Among 9 sheets that contain tellurium, one with an ionisation energy of 4.669 eV (tolerance 0.030 eV) is wanted. Candidates are calculated singly with PBEsol+D3 in GPAW 26.7.0. Structure relaxation was done earlier, with PBE+D3(BJ). The band gap of each candidate is known from earlier calculations:

| candidate | form | band gap (eV) |
|---|---|---|
| Bi2Sb4Te9 | 2 layers | 0.5 |
| BiSbTeSe2 | parallel, Se over Sb | 0.6 |
| InTe | 2 layers | 0.9 |
| Sb2Te2Se | 3 layers | 0.3 |
| BiSbTe2Se | turned 180°, Te over Sb | 0.5 |
| As2Te3 | 2 layers | 0.5 |
| Sb2Te3 | 3 layers | 0.3 |
| Bi2TeSe2 | 3 layers | 0.6 |
| Bi3SbTe6 | single layer | 0.9 |

Previous results for sheets that contain tellurium show band gap and ionisation energy rising together in most cases, with a larger band gap usually paired with a higher ionisation energy. This guides the selection.

For BiSbTeSe2, the first candidate, the calculated ionisation energy is 5.380 eV.

Above the target, so the search turns to a smaller band gap. Sb2Te2Se, at 0.3 eV, yields 4.563 eV.

Since the value is too low, we choose Bi2Sb4Te9, whose band gap is larger at 0.5 eV. The result is 4.657 eV.

This is the crystal the search was looking for.